**Tuning the volume per atom of Hg2SeS (P3m1) through the strain along [0001] under uniaxial stress**

The aim is to find the strain along [0001] under uniaxial stress at which the volume per atom of Hg2SeS (P3m1) equals 29.035 Å³ to within 0.020 Å³. I use PET-OMat-S calculations carried out with UPET. The settings available to me were -1, 0, +1 and +2 %, and I have no results in between.

The initial run at 0 % gives a value of 28.912 Å³. At this point my result was too low. It is known that stretching a crystal usually gives it more volume, so the next setting I chose was +2 %, and it yielded 29.133 Å³. A linear estimate from the last two points gives about +1.1 %. I therefore run at +1 %, the nearest available setting, and get 29.024 Å³. The result agrees with 29.035 Å³ within the tolerance, which concluded the search. In total I made three runs.